For EuPd2Ge2 (P4/nmm), the pressure yielding a density of 9.559 g/cm³ to within 0.050 g/cm³ is sought. CHGNet 0.3.0 calculations with the chgnet package are used for this purpose. Runs could be performed at 0, 4, 8 and 12 GPa only.

At 0 GPa, a value of 8.574 g/cm³ is obtained. The value obtained so far was too low. Since pressure raises the density, the search was moved to 4 GPa, where 8.954 g/cm³ was obtained. From a straight line through the two most recent results, the target is expected at about 10.4 GPa. At 12 GPa, the nearest available setting, 9.576 g/cm³ is obtained. This result is within the tolerance, so the search was concluded.

The calculations described above are collected below, ordered as they were performed.

| pressure (GPa) | density (g/cm³) |
|---|---|
| 0 | 8.574 |
| 4 | 8.954 |
| 12 | 9.576 |